For TiWO4 (Cmmm), which strain along [001] under uniaxial stress gives a uniaxial stress of 1.421 GPa? Within 0.300 GPa is close enough. Calculations with PBEsol in VASP 6.6.1 will tell. Only a fixed set of settings is allowed: -1, -0.5, +0.5 and +1 %.

The first run is at +1 %. It gives 2.893 GPa. So far the value is too high. Since more stretching needs more tensile stress, the search moves to −0.5 %. The result is −1.511 GPa.

A straight line through the last two runs reaches the target at about +0.50 %. The nearest setting available is +0.5 %. It gives 1.471 GPa. That is close enough to 1.421 GPa. The search stops after three runs.